To find the thickness of a hydrogen-capped film with (110) faces at which GeSn (zinc blende) attains an electron affinity of 3.019 eV, within 0.030 eV, we performed a series of HSE06 calculations with VASP 6.6.1. The crystal structures used in these calculations had been relaxed beforehand with PBEsol. Since runs are possible only at 4.3, 6.5, 8.7 and 10.8 Å, the answer is restricted to these values.

At 8.7 Å, the initial run gives 3.440 eV.

The value is above the target, but a single point cannot reveal which way to move, so a further calculation at 4.3 Å was performed. It gives 3.024 eV.

The result is thus within the tolerance, and the search concluded after two runs in total.